Target for NbN (NiAs type): density of 7.91 g/cm³, tolerance 0.02 g/cm³. The setting varied is biaxial strain in the (0001) plane. Calculations use PET-OMat-S in UPET. We can compute at 0, +1, +2 and +3 %, and at no setting in between.

Starting at 0 %: 8.12 g/cm³. Current result: too high. Because stretching a crystal usually lowers its density, +1 % is the setting to try next. The run gives 8.01 g/cm³. Drawing a line through the last two results gives about +1.9 %. At +2 % the result is 7.90 g/cm³. The target is met within tolerance after three runs. No further runs.

All runs described above are listed below in the order they were made.

| strain (%) | density (g/cm³) |
|---|---|
| 0 | 8.12 |
| 1 | 8.01 |
| 2 | 7.90 |